The task is to find, among 10 crystals that contain bismuth, a crystal with an elastic constant C11 of 194 GPa within 6 GPa. We calculate one candidate after another with SevenNet-l3i5, using SevenNet.

Earlier calculations give the mean nearest-neighbour distance of each candidate, as listed below.

```
candidate           mean nearest-neighbour distance (Å)
ScRuBi2O6 (R3)                                     2.14
LuScBi2O6 (P3m1)                                   2.27
Li2NbBiS6 (R3)                                     2.45
Ba2ScBiO6 (P4/mmm)                                 2.28
GaBiO3 (P6_3/mmc)                                  2.04
AlBi3O6 (R3)                                       2.08
Al4GaBi3O12 (R3)                                   1.98
GaCu2Bi (P-6m2)                                    2.55
Mn3Ni3BiP2 (P-6)                                   2.38
GaPd3BiS2 (R-3m)                                   2.53
```

To choose the next candidate, I rely on earlier results for crystals that contain bismuth: those with a larger mean nearest-neighbour distance mostly have a lower elastic constant C11.

For the first candidate, GaPd3BiS2, we obtain 70 GPa. This is below the target, so we pick a crystal with a smaller mean nearest-neighbour distance next: ScRuBi2O6, with a mean nearest-neighbour distance of 2.14 Å. It gives 198 GPa. The search stops here, after two runs, because this crystal meets the target closely enough.